**Matching a required band gap within crystals that contain cadmium**

The task is to find which of 14 crystals that contain cadmium has a band gap of 1.3 eV, within 0.1 eV. We calculate the band gap one candidate at a time with PBEsol in GPAW. These calculations use structures previously relaxed with PBE.

The following table gives the mean atomic mass of every candidate.

```
candidate             structure  mean atomic mass (u)
Cs2CdFeGe6N6              Fm-3m                    60
MgCd3Te2Se2                P3m1                    97
MgCd2Ag3                  P-3m1                    95
CdPb3Te3S                  Pmm2                   144
CdSiO3                      R32                    38
CdHSeCl                  P6_3mc                    57
Mg2Cd4SeS5                 P3m1                    61
CdBi2O6                P4_2/mnm                    70
ZnCdSn2O4                    Pm                    60
ZnCd2HgTe2Se2                Pm                   113
CdS                    wurtzite                    72
CdPbS2                      R3m                    96
MgZnCd8Se10                  Pm                    89
KCdF3          cubic perovskite                    42
```

Earlier results for crystals that contain cadmium show that a higher mean atomic mass mostly goes with a smaller band gap. This guides the choice of the next candidate.

The search begins with ZnCd2HgTe2Se2. Its band gap comes out at 0.0 eV.

The result falls short of the target. We move to a lower mean atomic mass and take CdBi2O6 (70 u), which yields 0.0 eV.

That is too low, so the next candidate has a lower mean atomic mass: CdSiO3, at 38 u. It gives 1.5 eV.

Fitting a straight line to the last two points gives a mean atomic mass of roughly 42 u. Of the remaining crystals, KCdF3 comes closest at 42 u. It yields 2.9 eV.

Against expectation, KCdF3 shifts the result away from the target. We conclude that mean atomic mass alone does not control it and continue. To bring the value down, we pick a crystal with a higher mean atomic mass, Mg2Cd4SeS5 at 61 u. It gives 1.3 eV.

That result matches the target within the tolerance, and this crystal is the one the search looks for.